# The mean nearest-neighbour distance of crystals that contain zirconium: finding a match to a target

Among 13 crystals that contain zirconium, one with a mean nearest-neighbour distance of 2.21 Å, within 0.04 Å, is sought. Candidates are calculated one at a time with CHGNet 0.3.0 in the chgnet package. The candidates and their known mean atomic mass are as follows:

```
candidate	mean atomic mass (u)
LiZr2Hf (Pmm2)	92.0
ZrHfO4 (R-3m)	55.6
ZrHf3O8 (P-4m2)	62.9
PbZrO3 (I4/mcm)	69.3
ZrN (rock salt)	52.6
ZrSiO4 (I4_1/amd)	30.6
ZrHfTi2Se8 (Pmm2)	83.1
ZrWSi2O8 (Pm)	38.3
Zr2Ni (I4/mcm)	80.4
Zr3HfSe8 (R-3m)	90.3
ZrHf2SiO8 (P2)	50.4
Sr2ZrMnO6 (P4/mmm)	41.7
Zr3AlCo8 (R3m)	64.3
```

For crystals that contain zirconium, earlier results link a higher mean atomic mass to a larger mean nearest-neighbour distance in most cases, which guides the choice of candidate.

First comes ZrWSi2O8, which gives 1.89 Å. That is too low, so a crystal with a higher mean atomic mass comes next: ZrHfO4, with 55.6 u. It gives 2.20 Å. This is the crystal that was looked for, and the search ends.